Setting biaxial strain in its plane so that GeBi2Te4 (single layer) has the wanted film height

Question: at which biaxial strain in its plane does the film height of GeBi2Te4 (single layer) reach 11.018 Å, within 0.020 Å? Answered with PBEsol calculations in GPAW. Calculations can be done at -1, 0, +1 and +2 % only.

First run at +2 %: 10.903 Å. First run at an extreme setting: the value is too low. All remaining settings lie on one side of it. Next is 0 %, with a result of 11.112 Å. On a straight line through the last two runs, the target falls at about +0.9 %. The run at +1 %, closest to that, gives 11.009 Å. That lies close enough to the target of 11.018 Å, and the search stops here after three runs.